At which biaxial strain in the (001) plane does the strain normal to the plane of TaNbN (Cm) reach −0.6 %, within 0.2 %? I answer this with PET-OMAD-S calculations in UPET 0.3.1. Runs are available at -1.5, -0.75, +0.75 and +1.5 % and at no other settings.

The first run, at −0.75 %, gives 0.8 %.

So far the result is too high. Because a crystal that is stretched in a plane usually gets thinner across it, the next run used +0.75 %. It gives −0.7 %.

That is within the tolerance, so the search ends here.

An interpolation between the runs places exactly −0.6 % near +0.650 %.